Choosing the biaxial strain in the (001) plane at which Ca2Mg2ScHfGe4 (Amm2) attains a required density

For Ca2Mg2ScHfGe4 (Amm2), which biaxial strain in the (001) plane gives a density of 5.227 g/cm³, within 0.010 g/cm³? We answer this with calculations in GPAW 26.7.0, using PBEsol. Only the settings -1.6, -0.8, 0, +0.8 and +1.6 % are available for calculation.

The first run, at 0 %, gives 5.170 g/cm³.

So far the result is too low. Given that stretching a crystal usually lowers its density, the setting on the side indicated is -0.8 %, and it yields 5.234 g/cm³.

That is close enough to the target to count, and the search ends here.

Between the runs, the value should equal 5.227 g/cm³ exactly at about -0.713 %, by interpolation.